Here, 13 crystals that contain sulfur are candidates. One of them should have a transverse speed of sound of 4.0 km/s, within 0.1 km/s. The candidates are calculated one by one with PET-OMAD-S, using UPET 0.3.1. Values of volume per atom from earlier calculations are available for all candidates. They are shown here.

| candidate | volume per atom (Å³) |
|---|---|
| Sn2TeS (R-3m) | 27.1 |
| TiSn3Se4S4 (Cm) | 23.7 |
| NaTlSb2S4 (C2/m) | 23.9 |
| SiPb3S8 (R-3m) | 23.3 |
| Be4TeS3 (P-43m) | 16.0 |
| Ta2SbPS2 (Cm) | 18.6 |
| Pb5SeS4 (I4/mmm) | 26.3 |
| Li2Ga2Se3S (Cm) | 22.0 |
| K3NaAg8S6 (Cm) | 21.5 |
| Cd2TeS (Pmn2_1) | 29.1 |
| ZrS (WC type) | 17.3 |
| Cd4TeSeS2 (Amm2) | 27.8 |
| Cd5Te2Se2S (R3m) | 29.7 |

It has been found for crystals that contain sulfur that, where the volume per atom is larger, the transverse speed of sound is mostly lower. This guides the search.

The first candidate is SiPb3S8. Its transverse speed of sound comes out as 1.8 km/s. The result is too low. A smaller volume per atom is therefore sought. Be4TeS3 is chosen (16.0 Å³), and it gives 4.0 km/s. With this crystal, the search is complete after two runs.